The aim is to find, among 12 crystals that contain iron, one with a density of 7.45 g/cm³, within 0.20 g/cm³. Candidates are calculated one at a time with PBE in VASP.

Each candidate's mean atomic mass is known beforehand and shown in the table below.

```
candidate   structure  mean atomic mass (u)
V2FeRu         P4/mmm                    65
FeIrP            Amm2                    93
FeNi2Pt         P-3m1                    92
MnFe2Si       Heusler                    49
FeCoB            Pbcm                    42
FeCo        CsCl type                    57
Fe4As           P-43m                    60
Mn2FeNi4Pt       P4mm                    74
Fe3Pt            P2/m                    91
SrFe4Sb12        Im-3                   104
Fe2GeP          P-6m2                    54
Fe3Co3Pt2       P-4m2                    92
```

The choice is guided by earlier results for crystals that contain iron: those with a higher mean atomic mass mostly have a higher density.

The search begins with V2FeRu, which gives 8.38 g/cm³. FeCo follows, as its mean atomic mass of 57 u is lower and the last result was too high. The result is 8.30 g/cm³. Too high. Next comes MnFe2Si, whose mean atomic mass is lower at 49 u, and it gives 7.43 g/cm³. With the target of 7.45 g/cm³ met within the tolerance, this crystal is the one that was looked for.